### Selection of crystals of space group Pm by band gap

To find which of 8 crystals of space group Pm came to a band gap of 0.825 eV, within 0.080 eV, candidates were calculated singly in GPAW with HSE06@PBE. All crystals were taken in structures that had already been relaxed with PBE.

The candidates are listed below with their known mean atomic mass.

```
candidate    mean atomic mass (u)
GaInN2                         53
Al4GaInN6                      31
HfWO5                          63
TaNb2AsO10                     43
Cs3K9In2As6                    71
ZrSi2Ge3N8                     34
Ga3InN4                        48
Al2Ga6P7N                      44
```

In earlier results for crystals of space group Pm, those with a higher mean atomic mass tended to have a smaller band gap. Candidates were chosen with this in mind. Al2Ga6P7N was calculated first. Its band gap was 1.450 eV. Too high. The search moved to a higher mean atomic mass and chose GaInN2, at 53 u, which gave 1.199 eV. From the last two results, a straight line gave a mean atomic mass of about 66 u for the target. HfWO5, at 63 u, was the nearest remaining crystal and gave 2.322 eV. The value for HfWO5 ran against the rule of thumb. The mean atomic mass was therefore not the only factor. Since the value exceeded the target, the next candidate was Cs3K9In2As6, with a higher mean atomic mass of 71 u. Its result was 0.785 eV. The crystal therefore met the requirement, and the search stopped here.